The aim is to find which of 8 crystals that contain ruthenium has a mean nearest-neighbour distance of 2.65 Å, to within 0.01 Å. The mean nearest-neighbour distance is calculated for one candidate at a time with r2SCAN in the unnamed plane-wave code.

The mean atomic mass is already known for every candidate and is listed below.

```
candidate	structure	mean atomic mass (u)
Fe7Ru	P-6m2	61.50
IrRu3	P6_3/mmc	123.86
AlRu2Mo3	P4/mmm	86.16
Al4NiPt2Ru	Pmmm	82.23
LaRu2Si2	I4/mmm	79.44
NiPtRu3Si5	P4mm	69.74
RuGe	P2_13	86.85
RuP4	P-1	44.99
```

The choice is guided by earlier results for crystals that contain ruthenium, in which a higher mean atomic mass usually accompanies a larger mean nearest-neighbour distance.

Starting with RuGe gives a mean nearest-neighbour distance of 2.45 Å.

With the value below the target, a candidate with a higher mean atomic mass is needed, and IrRu3 (123.86 u) gives 2.65 Å.

That matches the target of 2.65 Å to within tolerance, so this crystal is the one sought, found after two runs.